We want the static permittivity of SiO2 (rutile) to be 10.9, within 0.1, and vary the strain along [100] under uniaxial stress to get there. The calculations use PBEsol in VASP. The calculations are limited to -3, -1.5, 0, +1.5 and +3 %, and no other settings are possible.

A first calculation at -1.5 % gives 10.4.
The result lies below the target. To find the direction, a second point is calculated at -3 %. It gives 10.2.
Wrong direction. A run at 0 %, on the opposite side, gives 10.6.
The direction was right but the step too small. A run at +1.5 % gives 10.9.
That is close enough to the target 10.9, and the search ends after four runs.

The following table sets out each of these runs in the order in which it was made.

| strain (%) | static relative permittivity |
|---|---|
| -1.5 | 10.4 |
| -3 | 10.2 |
| 0 | 10.6 |
| 1.5 | 10.9 |